For ZrHf3O8 (P-4m2), the biaxial strain in the (001) plane is sought at which the mean nearest-neighbour distance equals 2.059 Å to within 0.002 Å. The runs are done with PBE in GPAW 26.7.0. The available settings are limited to -3, -2, -1 and 0 %.

Starting at -3 % gives a value of 2.048 Å.

So far the value was too low. The next setting, -2 %, lies on the side indicated by the fact that stretching a crystal usually moves its atoms apart. Its result was 2.058 Å.

The value is close enough to the target, so no further run is needed. The search took two runs.